Finding the biaxial strain in the (11-20) plane that gives LiO (P6_3/mmc) a chosen strain normal to the plane

The strain normal to the plane of LiO (P6_3/mmc) is to be brought to -1.193 %, within 0.100 %, by choosing the biaxial strain in the (11-20) plane. AM05 calculations in Quantum ESPRESSO are used. Runs can be made at -3, -1.5, +1.5 and +3 % only.

The first run is made at +1.5 %. The result is -0.610 %. The result so far was too high. Since a crystal that is stretched in a plane usually gets thinner across it, the next run used +3 %. It gave -1.228 %. At +3 %, the result of -1.228 % meets the target of -1.193 %. The search ends after two runs. Between the runs, an interpolation puts exactly -1.193 % at about +2.92 %.